The electron affinity of films that contain indium compared with a target value

Sought: a crystal among 11 films that contain indium whose electron affinity is 3.29 eV, within 0.05 eV. The electron affinity is obtained with RPBE+D3 in GPAW, for one candidate at a time. The geometries were taken from an earlier relaxation with PBEsol.

Listed below, for each candidate, is the band gap as obtained in earlier calculations.

| candidate | crystal structure | film | band gap (eV) |
|---|---|---|---|
| InAs(110) | zinc blende | 6.5 Å | 0.45 |
| GaInAsN(11-20) | P3m1 | 7.5 Å | 0.66 |
| GaIn2Sb3(11-20) | P3m1 | 4.5 Å | 1.16 |
| In2SbP(110) | – | 8 Å, Sb at the surface | 0.57 |
| Al2In2PN3(010) | Cm | 3.5 Å | 2.24 |
| K2In3I5(001) | – | 12 Å, K at the surface | 2.13 |
| In3Au2I5(001) | – | 12 Å, Au at the surface | 1.17 |
| InI(001) | – | 12 Å, In at the surface | 1.54 |
| GaInSbN(11-20) | P3m1 | 7.7 Å | 0.22 |
| InP(110) | – | 8 Å, P at the surface | 1.40 |
| In3Tl2I5(001) | – | 12 Å, Tl at the surface | 1.58 |

For films that contain indium, earlier results indicate that the electron affinity mostly falls as the band gap rises. Candidates were therefore chosen on this basis. For the first candidate, GaInSbN(11-20), a value of 4.07 eV is found. The last value lies above the target. Moving to a larger band gap, In3Au2I5(001) (1.17 eV) is calculated, and 3.96 eV is obtained. A crystal with a larger band gap is required, as the last value is too high. In3Tl2I5(001), whose band gap is 1.58 eV, yields 3.10 eV. A straight line through the last two results puts the target at a band gap of about 1.49 eV. Of the remaining candidates, InI(001) comes closest with 1.54 eV, and it gives 3.27 eV. A value of 3.27 eV is obtained for InI(001), which meets the target after four runs.